**Finding the thickness of a film with (0001) faces at which TiZnO3 (R-3) reaches a target electron affinity**

The electron affinity of TiZnO3 (R-3) should come to 3.026 eV, within 0.008 eV. Calculations in the unnamed code with r2SCAN show at which thickness of a film with (0001) faces this happens. Runs are possible only at 4.6, 9.2, 13.8 and 18.4 Å.

We start at 18.4 Å and get 3.063 eV. The first run uses the setting at one end of the range and gives a value that is too high. Only settings on one side remain, so 9.2 Å comes next. It gives 3.027 eV. This meets the target of 3.026 eV within the tolerance, and the search stops.